The task is to pick from 10 crystals with the spinel structure one whose density is 6.18 g/cm³, to within 0.10 g/cm³. I run r2SCAN calculations in VASP 6.6.1 for one candidate after another. The mean atomic mass of each candidate is already known and listed below.

```
candidate,mean atomic mass (u)
Ag2MoO4,53.67
CuRh2Te4,111.40
Cr2FeTe4,95.75
CuRh2S4,56.80
Y2CdS4,59.78
Li2MoO4,24.83
CuRh2Se4,83.61
Ti2CoO4,31.24
LiAg2F4,42.67
CuRh2O4,47.62
```

In earlier results for crystals with the spinel structure, the density is mostly higher when the mean atomic mass is higher. This tells me which candidate to try. I begin with Li2MoO4 and get a density of 3.90 g/cm³. The value is too low, so the next candidate is Y2CdS4, with a higher mean atomic mass of 59.78 u. It yields 3.90 g/cm³. Too low. I move to a higher mean atomic mass and choose CuRh2Te4 (111.40 u), which gives 7.73 g/cm³. A straight line through the last two results puts the target at a mean atomic mass of about 90.51 u. Of the crystals left, Cr2FeTe4 comes nearest (95.75 u), and it gives 6.10 g/cm³. This is the crystal I was looking for, found after four runs.